For MnCo (CsCl type), the density should come to 8.79 g/cm³, within 0.04 g/cm³. Calculations with PBEsol in GPAW determine the biaxial strain in the (111) plane needed. Calculations are available only at the following settings: -3, -1.5, 0, +1.5 and +3 %.

The first run, at 0 %, gives 8.46 g/cm³. The value so far is too low. Since stretching a crystal usually lowers its density, the next run moves to -3 %, which gives 8.80 g/cm³. Here the result meets the tolerance, and the search ends. The runs, interpolated, give about -2.91 % as the setting for exactly 8.79 g/cm³.